Calculations with PBE in VASP are used to find out at which share of Ni replaced by Fe the lattice parameter b of NiSi (Pnma) equals 3.1002 Å, within 0.0100 Å. Only the following settings are available for runs: 0, 6.25, 12.5 and 25 %.

The run at 12.5 % comes first and gives 3.1699 Å. We are above the target and do not yet know in which direction the value falls, so a second run is made at 0 %. It yields 3.3410 Å. Wrong direction. A run at 25 %, on the other side, yields 3.0980 Å. Since this is within the tolerance, the search is finished after three runs.